The aim is to find the biaxial strain in the (100) plane at which the in-plane stress of B3PN2 (I-4m2) reaches 9.970 GPa, within 1.000 GPa. Calculations with MACE-MPA-0+D3(BJ) in MACE are used to answer this. Because the runs were restricted to -2, -1, +1 and +2 %, intermediate settings are not considered here.

The search begins at +1 %, where the result is 4.924 GPa. As the result is too low and more stretching needs more tensile stress, the search moves to +2 %. That run gives 9.900 GPa. With this value inside the tolerance, no further runs are needed.